### Search over strain along [0001] under uniaxial stress for a wanted volume per atom of Si2Ge3Sn (P3m1)

Here the strain along [0001] under uniaxial stress is varied until the calculated volume per atom of Si2Ge3Sn (P3m1) lies within 0.030 Å³ of 23.383 Å³. All runs use PBEsol in GPAW. Runs are possible only at the following settings: -2, -1, 0, +1 and +2 %.

At 0 %, the starting point, the result is 23.658 Å³. It is known that stretching a crystal usually gives it more volume. With the value so far too high, the workflow continues on the side this indicates and calculates -1 %, which yields 23.512 Å³. Drawing a straight line through the two most recent results puts the target near -1.9 %, so the next run uses the closest available setting, -2 %, and obtains 23.373 Å³. With this, the target of 23.383 Å³ is met within the tolerance, and no further runs are needed.